At which share of O replaced by N does the lattice parameter c of MgZnGeO4 (C2/m) come to 5.029 Å, within 0.003 Å? The search answers this with PBE calculations in VASP. Calculations are available only at 0, 4.17, 6.25 and 12.5 %.

The search starts at 6.25 %. The result is 5.055 Å.
The target is lower than this. To learn which way to go, a second run is made at 0 %. It yields 5.029 Å.
The tolerance is met. The search took two runs in total.